Here is how I found the strain along [0001] under uniaxial stress at which CoNiTe2 (P-3m1) has a transverse strain of 0.288 %, to within 0.060 %. All runs were done with SevenNet-l3i5 in SevenNet 0.13.0. Runs are possible only at -2, -1, +1 and +2 %, so that is the set of settings to choose from.

I started at -2 % and got 0.596 %.

Since the value was too high and a crystal that is stretched in one direction usually shrinks across it, the sensible next step was +1 %. It gave -0.285 %.

A straight line through the last two runs reaches the target at about -1.0 %, and the nearest setting available is -1 %, which gave 0.295 %.

Since this lies within the tolerance, the search was complete after three runs.